Runs with PBEsol in GPAW 26.7.0 are used to find the thickness of a film with (110) faces at which Mg3ZnO4 (P4/mmm) reaches a band gap of 2.461 eV. A deviation of up to 0.006 eV is accepted. We can run at 4.2, 6.3, 8.5 and 10.6 Å. No other settings are possible.

First run: at 8.5 Å, the value is 2.444 eV. The value is below the target. The direction is not yet known, so a second run follows at 10.6 Å. It gives 2.461 eV. This is close enough to the target of 2.461 eV. The search is complete.